For MgZnCdO3 (P3m1), the strain along [1-100] under uniaxial stress is sought at which the transverse strain comes to −0.48 %, with a tolerance of 0.06 %. The runs are CHGNet 0.3.0 calculations performed in the chgnet package. Calculations can be carried out only at -1.5, -0.75, +0.75 and +1.5 %.

The first run, at −1.5 %, gives 0.67 %.

The current value is too high. It is known that a crystal that is stretched in one direction usually shrinks across it. The search therefore moves to −0.75 %, which yields 0.37 %.

Linear estimation from the last two results places the target near +1.37 %. The closest setting available is +1.5 %, where the value is −0.49 %.

With this result inside the tolerance, the search ends.

The runs described above are listed below in the order in which they were performed.

| strain (%) | transverse strain (%) |
|---|---|
| −1.5 | 0.67 |
| −0.75 | 0.37 |
| 1.5 | −0.49 |